This page tracks a search for the pressure that brings the change in volume per atom of YTaO4 (P-4m2) to -3.747 % within 0.200 %, with each run done in UPET 0.3.1 at the PET-OMAD-S level. Only the settings 2.5, 5, 7.5 and 10 GPa are available for runs, so the search is limited to these.

A first run at 2.5 GPa comes out at -1.315 %.
The first run used the setting at the very end of the range, and its result came out too high. That leaves only the settings on one side of it, so the next run used 7.5 GPa, which gave -3.677 %.
The result is within the tolerance, which completes the search after two runs.